The question was which of 8 crystals of space group I-4 has a band gap of 0.61 eV, to within 0.08 eV. I calculated the band gap for one candidate at a time with PW91 in SIESTA 5.4.2. Here are the mean nearest-neighbour distances of the candidates, as known from previous calculations:

```
candidate   mean nearest-neighbour distance (Å)
CaGa2Se4                                 2.5260
Ga2HgSe4                                 2.5031
AlGaAg2Te4                               2.7112
Zr2SiGeO8                                1.8124
AlIn2SbN4                                2.0579
SrCaScVO6                                2.0393
Ga2CdSe4                                 2.5017
AlIn4As5                                 2.5912
```

Earlier results for crystals of space group I-4 show that those with a larger mean nearest-neighbour distance mostly have a smaller band gap, and I used that to guide the choice.

The search began with Zr2SiGeO8, giving 3.78 eV. Since the result is above the target, I picked AlGaAg2Te4, whose mean nearest-neighbour distance is larger, at 2.7112 Å. It came out at 0.59 eV. So this is the crystal in question, and the search ended after two runs.